At which strain along [0001] under uniaxial stress does the density of Al3GaO6 (R3) reach 4.645 g/cm³, within 0.006 g/cm³? Calculations with PET-MAD-S 1.6 in UPET answer this. The accessible settings are limited to 0, +1, +2 and +3 %.

At 0 %, the first result is 4.657 g/cm³.

With the value too high and given that stretching a crystal usually lowers its density, the next run uses +1 %. It gives 4.627 g/cm³. The search ends without a match. Settings 0 % and +1 % are neighbours whose results bracket 4.645 g/cm³, yet both fall outside the tolerance. Closest is 0 %, at 4.657 g/cm³, and a straight line between the two results meets the target near +0.4 %.